The target is a substitution energy of 1.309 eV, within 0.200 eV. The candidates are 10 cadmium-doped crystals. Each is calculated in turn with SevenNet-0+D3(BJ) in SevenNet. From earlier calculations we have the following changes in volume per atom.

| candidate | crystal structure | defect | change in volume (%) |
|---|---|---|---|
| Sc2GaInN4 | P2_1/m | Cd-doped, cell of 32 atoms | 2.153 |
| Al4GaSb5 | Imm2 | Cd-doped, cell of 30 atoms | 0.848 |
| Sc3In2N5 | R-3m | Cd-doped, cell of 30 atoms | 0.884 |
| AlBiO3 | R3c | Cd-doped, cell of 40 atoms | 3.643 |
| GaAgSe2 | I-42d | Cd-doped, cell of 40 atoms | 1.028 |
| BiSBr | Pnma | Cd-doped, cell of 24 atoms | -1.038 |
| Sc2GaN3 | P-3m1 | Cd-doped, cell of 24 atoms | 3.359 |
| Al2GaInO6 | R3 | Cd-doped, cell of 40 atoms | 0.547 |
| LaSc2AlO6 | R3 | Cd-doped, cell of 40 atoms | 2.646 |
| Ga2InP3 | P3m1 | Cd-doped, cell of 24 atoms | 1.960 |

We limit the rule to cadmium-doped crystals. For these, earlier results show that a larger change in volume per atom mostly means a higher substitution energy. The next candidate is chosen accordingly. Cd-doped Sc3In2N5 is calculated first. Its substitution energy is 0.444 eV. This is too low. So a crystal with a larger change in volume per atom comes next. That is Cd-doped GaAgSe2, with a change in volume per atom of 1.028 %. It gives 0.630 eV. The value is too low. We choose Cd-doped Ga2InP3, whose change in volume per atom is larger, at 1.960 %. It returns 1.040 eV. A straight line through the last two results puts the target at a change in volume per atom of about 2.571 %. Among those left, Cd-doped LaSc2AlO6 comes nearest, at 2.646 %. It gives 5.311 eV. Draw a straight line through the last two points. It meets the target near a change in volume per atom of 2.003 %. Cd-doped Sc2GaInN4 is closest, at 2.153 %, and yields 1.562 eV. Result: no crystal found. According to the rule that guided the search, the change in volume per atom should fall between 1.960 % and 2.153 %. The untried candidates all lie outside this range. The nearest value came from Cd-doped Sc2GaInN4, with 1.562 eV. In total, five runs were made.